To answer at which share of Si replaced by Ti the density of SiO2 (P3_221) reaches 2.508 g/cm³ within 0.020 g/cm³, runs with PBEsol in Quantum ESPRESSO are carried out. Within this work, runs are possible at 0, 33.3, 66.7 and 100 % and at no other settings.

Starting at 66.7 %, the calculation gives 2.306 g/cm³.
Since the value is too low and one run alone cannot show the direction, a second run follows at 33.3 %, giving 2.518 g/cm³.
Here the tolerance is met, and the search stops after two runs in total.